This problem asks for the biaxial strain in the (001) plane that brings the strain normal to the plane of TiN (rock salt) to 1.2 %, within 0.1 %. Each run is an optB86b-vdW calculation in VASP. A run may be performed at each of the settings -3, -1.5, +1.5 and +3 %, but at no other setting.

Starting at +3 %, the calculation gives -1.1 %. It is known that a crystal that is stretched in a plane usually gets thinner across it. As the value so far is too low, the next setting lies on the side this indicates, and the run at -1.5 % gives 0.6 %. The straight line through the two most recent results meets the target at roughly -3.1 %. At -3 %, the nearest setting available, the result is 1.2 %. This is within the tolerance, and the search ends here.